### Search for the share of In replaced by Al that gives Ga2In6Te3Se5 (Pm) the wanted formation energy

Using GPAW with r2SCAN+D3(BJ), a series of runs for Ga2In6Te3Se5 (Pm) was made to locate the share of In replaced by Al that gives a formation energy of -0.620 eV/atom to within 0.003 eV/atom. At 0, 16.7, 66.7, 83.3 and 100 %, and at no other setting, runs could be performed.

The search begins at 0 %, where the result is -0.549 eV/atom. Here the opening run sat at a limit of the range and came out too high. The search therefore turns to the remaining side, where 66.7 % gives -0.608 eV/atom. Joining the last two runs by a straight line gives an estimate of about 80 %, and the closest setting that can be used, 83.3 %, gives -0.615 eV/atom. A linear estimate from the last two points puts the target near 95 %, so the next run is at 100 %, the closest available setting. It yields -0.622 eV/atom. This lies within the tolerance, so the search ends here.